Which of 11 crystals of space group Pm has an effective electron mass of 0.135 mₑ, to within 0.030 mₑ? Candidates are calculated one after another with PBE in SIESTA. Previous calculations give the following values of the band gap for the candidates.

| candidate | band gap (eV) |
|---|---|
| ScAl2InCd2O8 | 1.54 |
| HfSi2GeSn2N8 | 1.05 |
| Al3Ga2In3As6P2 | 0.59 |
| SrPbS2O6 | 3.66 |
| HgPb3SeS3 | 0.52 |
| MgZn2CdSe4 | 1.35 |
| MgCdHg2Te4 | 0.30 |
| Sr2SeSO6 | 3.47 |
| AlGa3In2N6 | 0.67 |
| Ge2SiN4 | 2.35 |
| BaSrTi2O6 | 2.08 |

For crystals of space group Pm, previous results show a tendency for the effective electron mass to be larger where the band gap is larger. This is used to guide the search.

Sr2SeSO6 is taken as the starting candidate, and its effective electron mass is found to be 0.806 mₑ.

With the value too high, MgZn2CdSe4 is chosen next for its smaller band gap of 1.35 eV. The calculation returns 0.114 mₑ.

The result is within the tolerance, and the search ends with this crystal.